PET-OMat-S calculations in UPET locate the strain along [0001] under uniaxial stress that gives Ta2InSnS4 (P-6m2) a uniaxial stress of 1.0 GPa, within 0.2 GPa. We can run calculations only at -1.5, -0.75, +0.75 and +1.5 %.

The search begins at -0.75 %, which gives -0.9 GPa. The current result is too low, and more stretching needs more tensile stress. The search therefore tries +1.5 % next and obtains 1.6 GPa. The straight line through the two latest runs hits the target at about +0.96 %. We take +0.75 %, the nearest setting, and obtain 0.9 GPa. This lies within the tolerance around the target of 1.0 GPa, so the search stops after three runs.